Matching a target mean nearest-neighbour distance within crystals that contain tin

Task: among 14 crystals that contain tin, find one with a mean nearest-neighbour distance of 2.373 Å, within 0.040 Å. Method: r2SCAN. Program: VASP. One candidate per run. The candidates, with their known mean atomic mass:

| candidate | mean atomic mass (u) |
|---|---|
| Ca3SnSe4 (Pmmm) | 69 |
| K2SnBr6 (P4/mnc) | 75 |
| Si2GeSnO8 (C2/m) | 31 |
| SiSn (rock salt) | 73 |
| InAuSn (P3m1) | 144 |
| PdSn (Pnma) | 113 |
| ZnAg2SnS4 (I-42m) | 66 |
| CuAu3Sn4 (C2/m) | 141 |
| TiGe2SnO6 (Fm-3m) | 41 |
| HfSiGeSnO8 (Pmmm) | 44 |
| Sn2TeSe (Cm) | 111 |
| Si10GeSn (Pm) | 39 |
| SnPb4TeS4 (R3m) | 120 |
| SnAsPS6 (R3) | 46 |

Guide for the search: in earlier results for crystals that contain tin, the mean nearest-neighbour distance is mostly larger where the mean atomic mass is higher.

TiGe2SnO6 is calculated first. The mean nearest-neighbour distance is 2.106 Å. Too low. So the next candidate has a higher mean atomic mass. This is ZnAg2SnS4, at 66 u. Result: 2.410 Å. It matches 2.373 Å within the tolerance. The search ends with this crystal.